## Matching a target minimum direct gap among crystals of two elements

The search looked for a minimum direct gap of 9.327 eV, within 0.300 eV, among 11 crystals of two elements. Each candidate was calculated in turn in VASP 6.6.1 at the HSE06 level. All crystals were taken in structures that had already been relaxed with PBEsol. The mean atomic mass was already known for each candidate and is listed below.

| candidate | mean atomic mass (u) |
|---|---|
| SnO2 (Pa-3) | 50.2 |
| CuCl (I4_1/amd) | 49.5 |
| CeO2 (I4_1/amd) | 57.4 |
| Al2S3 (Cc) | 30.0 |
| SrF2 (fluorite) | 41.9 |
| MgSe (zinc blende) | 51.6 |
| WSi2 (P6_422) | 80.0 |
| CdO (zinc blende) | 64.2 |
| Si7Ge (P3m1) | 33.7 |
| BeO (wurtzite) | 12.5 |
| AlAs (wurtzite) | 51.0 |

Earlier results for crystals of two elements showed that those with a higher mean atomic mass mostly had a smaller minimum direct gap, and this guided the choice of candidates.

The calculation for CdO, the starting candidate, gave 0.992 eV. A candidate with a lower mean atomic mass was needed because the result was too low. BeO, with 12.5 u, gave 9.517 eV. The search ended here, since this was the crystal that had been sought.